## Which of the films with (010) faces has the wanted electron affinity

Which of 8 films with (010) faces has an electron affinity of 2.952 eV, within 0.060 eV? The electron affinity is calculated for one candidate at a time with HSE06+D3(BJ) in VASP. Before these calculations, each structure had been relaxed with PBEsol.

The band gaps of the candidates come from earlier calculations. They are as follows.

\begin{tabular}{lrrr}
\hline
candidate & crystal structure & film & band gap (eV) \\
\hline
Mg4TeSe3(010) & Cm & 6.5 Å & 3.6 \\
LiAsSe2(010) & Cc & 8.1 Å & 1.3 \\
MgZn3SeS3(010) & Cm & 9.7 Å & 3.7 \\
LaCO(010) & C2/m & 5.9 Å & 4.0 \\
Al2In3SbAs4(010) & Cm & 4.3 Å & 2.3 \\
In3Sb2P(010) & Imm2 & 20.1 Å & 0.9 \\
GeSnN2(010) & Ima2 & 11.5 Å & 1.2 \\
CdHg2Te3(010) & Imm2 & 20.7 Å & 1.0 \\
\hline
\end{tabular}

Within films with (010) faces, the electron affinity is mostly smaller where the band gap is larger. Earlier results show this trend. It guides which candidate comes next. The first run is for LaCO(010). Its electron affinity is 1.077 eV. The result is below the target. The next candidate should have a smaller band gap. LiAsSe2(010), at 1.3 eV, gives 4.428 eV. A linear estimate from the last two results gives a band gap of about 2.5 eV. The closest remaining candidate is Al2In3SbAs4(010), at 2.3 eV. The result is 3.376 eV. Too high. Mg4TeSe3(010) is chosen next for its larger band gap of 3.6 eV. The result is 2.964 eV. This crystal is the one sought. The search ends.